The aim is the pressure at which CsBr (CsCl type) has a Poisson's ratio of 0.3039, within 0.0030. Runs with PBEsol in Quantum ESPRESSO 7.5 are used to find it. The available settings are limited to 0, 2, 4 and 8 GPa.

The first run, at 0 GPa, gives 0.2499.

An end-of-range setting was used first. Its value was too low, and only one direction was left open. The next run, at 4 GPa, gave 0.2830.

A linear estimate points to roughly 6.5 GPa, so the next run is at the nearest setting, 8 GPa. It gives 0.3027.

The value is close enough to the target, so no further run is needed. The search took three runs.